At which pressure does the density of AlRu (CsCl type) reach 8.3 g/cm³, within 0.1 g/cm³? We answer this with PBE calculations in CP2K. The calculations cover only the settings 0, 3, 6 and 12 GPa.

We start the search at 3 GPa, which gives 8.0 g/cm³.

The value so far is too low. Since pressure raises the density, the next run moves to 6 GPa, which gives 8.1 g/cm³.

A straight line through the last two runs reaches the target at about 12.0 GPa. The nearest available setting is 12 GPa, and it gives 8.3 g/cm³.

Here the result reaches the target of 8.3 g/cm³ within the tolerance, and the search ends.

The following table lists every run described above, in the order in which it was made.

| pressure (GPa) | density (g/cm³) |
|---|---|
| 3 | 8.0 |
| 6 | 8.1 |
| 12 | 8.3 |